Matching a target effective hole mass within a set of crystals of three elements

The target is an effective hole mass of 2.1 mₑ ± 0.2 mₑ. Among 13 crystals of three elements, candidates are calculated one by one using LDA (Quantum ESPRESSO). Geometries were taken from a preceding PBE relaxation. The band gap of the candidates, known from previous calculations, is listed below.

| candidate | structure | band gap (eV) |
|---|---|---|
| ZrSiC2 | R3m | 0.952 |
| ZrSi5N8 | R-3m | 1.455 |
| Na3LiH4 | Pm-3m | 3.308 |
| LiAlF4 | R-3m | 6.131 |
| ZrSiC2 | P3m1 | 0.641 |
| B3P2N | Cmc2_1 | 1.681 |
| Na2WO4 | spinel | 4.697 |
| Ga5As2P3 | R3m | 0.589 |
| LiTlF4 | R-3m | 2.301 |
| Li4SeS | R-3m | 2.822 |
| HfPtGe | half-Heusler | 0.916 |
| SiCO4 | C222_1 | 6.100 |
| TiSiC2 | P3m1 | 0.680 |

Earlier results for crystals of three elements show that a larger band gap mostly accompanies a larger effective hole mass. This trend guides the choice of candidates. The search starts with LiAlF4: 2.4 mₑ. This is above the target, so the next candidate has a smaller band gap: SiCO4, with a band gap of 6.100 eV. It gives 2.0 mₑ. SiCO4 meets the target with 2.0 mₑ (target 2.1 mₑ), after two runs.